Which of 10 crystals that contain aluminium reaches a minimum direct gap of 5.0 eV? A deviation of up to 0.2 eV is accepted. The candidates are calculated one after the other, using HSE06@PBE in GPAW 26.7.0. Structures were not relaxed in this step. They had been relaxed beforehand with PBEsol.

For each candidate, the mean atomic mass is already known. It is given below.

```
candidate           mean atomic mass (u)
Al4GaSb5 (Cm)                         79
YAlSe3 (Imma)                         71
Al2In4As3P3 (Pmm2)                    69
GaAlN2 (I-42d)                        31
AlGa2AsP2 (Cm)                        51
Mg2AlTlCl8 (Cmmm)                     47
Al2GaIn2Sb5 (Imm2)                    96
YAlO3 (R-3)                           33
AlTlF4 (P4/mmm)                       51
Al2GaN3 (P-3m1)                       28
```

For crystals that contain aluminium, earlier results link the mean atomic mass to the minimum direct gap. A higher mean atomic mass mostly means a smaller minimum direct gap. Candidates are chosen accordingly. Run 1: Al4GaSb5. Result: 1.8 eV. Too low. The next pick is Mg2AlTlCl8, whose mean atomic mass is lower, at 47 u. It gives 4.9 eV. Its value meets the target of 5.0 eV within the tolerance. The search stops with this crystal.